Searching among films with (100) faces that contain silicon for a crystal with a chosen work function

Target for this search: a work function of 2.64 eV, within 0.09 eV, among 11 films with (100) faces that contain silicon. Candidates are calculated in turn with r2SCAN in the unnamed code. Each candidate's mean nearest-neighbour distance, taken from earlier calculations, appears in the following table.

```
candidate         crystal structure                     film  mean nearest-neighbour distance (Å)
Pt6Si3GeSn2(100)                  –   8 Å, Sn at the surface                               2.4667
BaSi(100)                      Cmcm                    4.9 Å                               2.8026
ThCu2Si2(100)                P4/nmm                    4.1 Å                               2.4522
NiSi2(100)                   I4/mcm                   11.0 Å                               2.3292
Hf2Si(100)                   I4/mcm                    9.8 Å                               2.6904
NiPdSi2(100)                 Pmn2_1                   11.9 Å                               2.3016
Ta4Nb2SiC5(100)                   –  10 Å, Nb at the surface                               2.1600
CoIrSiGe(100)                  P2_1                   14.1 Å                               2.3605
Ti2Pt6Si3Ge(100)                  –   8 Å, Ti at the surface                               2.4667
Hf2TaSi2(100)                P4/mbm                   16.9 Å                               2.5734
HfTiSi3Ge(100)                   C2                    6.4 Å                               2.5799
```

For films with (100) faces that contain silicon, earlier results indicate that work function mostly falls where mean nearest-neighbour distance is larger. The search uses this to pick candidates.

The search begins with Ti2Pt6Si3Ge(100), which gives 4.61 eV. Since the result is too high, BaSi(100) is chosen next for its larger mean nearest-neighbour distance of 2.8026 Å, and it gives 2.35 eV. Joining the last two results by a straight line gives a mean nearest-neighbour distance of about 2.7595 Å. Hf2Si(100), with 2.6904 Å, is nearest among those left and yields 2.92 eV. After three runs, the search has not found the wanted crystal. The results so far, together with the rule that guided the search, place its mean nearest-neighbour distance between 2.6904 Å and 2.8026 Å, yet none of the untried candidates falls in that range. The closest result came from Hf2Si(100), with 2.92 eV.